For CuBiSeCl2 (Cmcm), I searched for the biaxial strain in the (001) plane that sets its volume per atom to 23.01 Å³, within 0.04 Å³, using rev-vdW-DF2 in Quantum ESPRESSO 7.5. The settings available to me were limited to 0, +0.8, +1.6 and +2.4 %.

My first run, at +2.4 %, gives 23.79 Å³.

So far the value was too high. It is well established that stretching a crystal usually gives it more volume, so the next setting to try was +0.8 %, and it gave 23.23 Å³.

The linear estimate from the last two runs is about +0.17 %. The nearest setting I can use is 0 %, which gives 22.99 Å³.

This falls within the tolerance, and I stopped there.

Here is the full record of those runs, in the order they were made.

```
strain (%)  volume per atom (Å³)
2.4                        23.79
0.8                        23.23
0                          22.99
```